The question here is what biaxial strain in the (001) plane brings the volume per atom of Ni3Ag3Sn2 (Pm) to 16.620 Å³, to within 0.030 Å³. Calculations with PET-OMat-S in UPET answer it. The runs are limited to the following settings: 0, +1.2, +2.4 and +3.6 %.

First run at +3.6 %: 16.822 Å³. Stretching a crystal usually gives it more volume. Given that the value is too high, +2.4 % is the sensible next setting, and it gives 16.617 Å³. This one is inside the tolerance, and the search ends with two runs. An interpolation between runs puts exactly 16.620 Å³ at about +2.42 %.